Here, 8 crystals that contain indium are candidates, and the task is to find one whose band gap is 3.209 eV, within 0.100 eV. Band gap is calculated for each in turn with revPBE in SIESTA 5.4.2. All calculations start from structures relaxed with PBEsol. Known values of mean atomic mass for all candidates are as follows.

| candidate | mean atomic mass (u) |
|---|---|
| InAs (zinc blende) | 95 |
| In2CoNi (P4/mmm) | 87 |
| InGaZnO4 (R3m) | 45 |
| Mg5In (P-62m) | 39 |
| Al2GaInO6 (Cm) | 33 |
| YSc3InN5 (I4mm) | 41 |
| ScAl4Ga2InO12 (P1) | 30 |
| InAgAu (P6_3/mmc) | 140 |

Guiding the choice here is a trend from earlier results for crystals that contain indium, in which a higher mean atomic mass mostly comes with a smaller band gap. The search begins with Mg5In, which gives 0.000 eV. ScAl4Ga2InO12 follows, as its mean atomic mass of 30 u is lower and the last result was too low. The result is 3.276 eV. That value lies within the tolerance, and the search among crystals ends here after two runs.